The question here is at which biaxial strain in the (100) plane the band gap of SiGeAs2O (Cc) reaches 0.540 eV, within 0.010 eV. Calculations with LDA in VASP 6.6.1 answer it. For the crystal structures, a relaxation with another method, PBEsol, was done first. Since the calculations can only be done at -3.6, -2.4, -1.2 and 0 %, the question really comes down to which of these settings gets closest.

Starting at −3.6 %, the value is 0.462 eV.
Starting at an extreme setting has a useful consequence here: the value was too low, so every remaining candidate lies on the same side. The next run used −2.4 % and returned 0.537 eV.
This result is within the tolerance, which ends the search.